The task is to find, among 13 crystals that contain hafnium, one with a minimum direct gap of 2.24 eV within 0.10 eV. Candidates are calculated one after another using r2SCAN+D3(BJ) in GPAW.

For each candidate the mean nearest-neighbour distance is known from earlier work, and the values are shown below.

\begin{tabular}{lr}
\hline
candidate & mean nearest-neighbour distance (Å) \\
\hline
ZrHfS4 (P3m1) & 2.5513 \\
HfCl4 (P2/c) & 2.3754 \\
MgHfO3 (P4mm) & 2.0140 \\
HfS3 (P2\_1/m) & 2.3307 \\
Zr2Hf3S10 (C2/m) & 2.5445 \\
HfSnS4 (P2/m) & 2.5436 \\
Hf3TiSe8 (C2/m) & 2.6262 \\
HfS2 (P6\_3mc) & 2.5415 \\
ZrHf2TiSe8 (P-3m1) & 2.6446 \\
ZrHfS4 (C2/m) & 2.5440 \\
HfSe2 (CdI2 type) & 2.6662 \\
ZrHfCl8 (P2) & 2.3825 \\
HfS2 (CdI2 type) & 2.5405 \\
\hline
\end{tabular}

Previous work on crystals that contain hafnium shows that a larger mean nearest-neighbour distance mostly comes with a smaller minimum direct gap, which gives us a sensible order in which to try the candidates. For HfCl4, the first candidate, the calculated minimum direct gap is 4.36 eV. Too high. A larger mean nearest-neighbour distance should help, so HfSe2 is next, with a mean nearest-neighbour distance of 2.6662 Å. It gives 1.76 eV. From a straight line through the two most recent results, we need a mean nearest-neighbour distance of about 2.6125 Å. Hf3TiSe8, with 2.6262 Å, is the closest of the remaining candidates and gives 0.33 eV. Against expectation, the result for Hf3TiSe8 is further from the target. This shows that the mean nearest-neighbour distance alone does not determine the outcome. We continue the search. Since the value is too low, we try HfS2 (CdI2 type), whose mean nearest-neighbour distance is smaller at 2.5405 Å. The result is 2.22 eV. The target of 2.24 eV is met within the tolerance, so this is the crystal we wanted.